This problem asks for the biaxial strain in the (10-10) plane that brings the volume per atom of Ti8Al4CN3 (P-3m1) to 13.28 Å³, within 0.02 Å³. Each run is a PBE calculation in Quantum ESPRESSO. Calculations can be carried out only at the following settings: -0.75, 0, +0.75 and +1.5 %.

A first run is made at 0 %. It gives 13.42 Å³. With the value too high, the choice of the next setting follows from physics: stretching a crystal usually gives it more volume. The run at -0.75 % gives 13.27 Å³. The target is thus met within the tolerance, and the search concludes after two runs. Interpolated between the runs, the value 13.28 Å³ itself lies at about -0.700 %.